Finding the thickness of a film with (100) faces that gives Pb3O4 (Pbam) a chosen electron affinity

The aim is to find the thickness of a film with (100) faces at which Pb3O4 (Pbam) has an electron affinity of 4.55 eV, to within 0.02 eV. Each trial setting is calculated with PBEsol using the unnamed code. Runs are available at 6.8, 10.2, 13.6 and 17 Å and at no other settings.

A first calculation at 10.2 Å returns 4.82 eV.

Since the result is above the target and one run gives no direction, we add a run at 13.6 Å, which yields 4.84 eV.

The result went in the wrong direction, so we turn around to 6.8 Å, which gives 4.55 eV.

The run at 6.8 Å gives 4.55 eV, which meets the target of 4.55 eV. The search took three runs.